Search among crystals that contain indium for a target transverse speed of sound

A transverse speed of sound of 3.813 km/s, within 0.050 km/s, is the target of this search among 11 crystals that contain indium. For each candidate, the transverse speed of sound is obtained from a separate PBEsol calculation in the unnamed code. The mean atomic mass of each candidate is already known and is listed in the following table.

| candidate | structure | mean atomic mass (u) |
|---|---|---|
| Al2In3P5 | R3m | 55 |
| InNi2Cu | I4/mmm | 74 |
| In5Sb2P3 | Imm2 | 91 |
| Al5InP6 | P3m1 | 36 |
| Al2In4AsP5 | Pmm2 | 62 |
| InPd7 | Fm-3m | 107 |
| In2Rh | P4/mmm | 111 |
| Al3GaInAs5 | R3m | 64 |
| In3CoNi2 | Cmmm | 87 |
| LiInTe2 | R-3m | 94 |
| In4Se5S | P1 | 89 |

In earlier results for crystals that contain indium, the transverse speed of sound is mostly lower when the mean atomic mass is higher. The selection of candidates is based on this.

The search starts with In2Rh, which gives 2.330 km/s.

A lower mean atomic mass is sought in the next candidate because the last result lies below the target. This leads to Al2In4AsP5, with 62 u, which gives 2.857 km/s.

This result is below the target, so a crystal with a lower mean atomic mass is taken next: Al5InP6, whose mean atomic mass is 36 u. It gives 3.816 km/s.

This is within the tolerance around the target of 3.813 km/s, so this crystal is the one sought. The search is ended after three runs.